# The mean nearest-neighbour distance of SrCeO3 (P3m1) as a function of the biaxial strain in the (0001) plane

Using GPAW 26.7.0 with PBE+D3, we search for the biaxial strain in the (0001) plane at which the mean nearest-neighbour distance of SrCeO3 (P3m1) equals 2.308 Å to within 0.001 Å. For this question, results are available only for 0, +0.8, +1.6 and +2.4 %.

The first run, at 0 %, gives 2.300 Å. We know that stretching a crystal usually moves its atoms apart. With the current value too low, this points to +0.8 % as the next setting, and the run there gives 2.304 Å. If we draw a straight line through the last two results, it meets the target near +1.60 %. We therefore run at +1.6 %, the closest available setting, and obtain 2.308 Å. Since this falls within the tolerance, the search ends after three runs.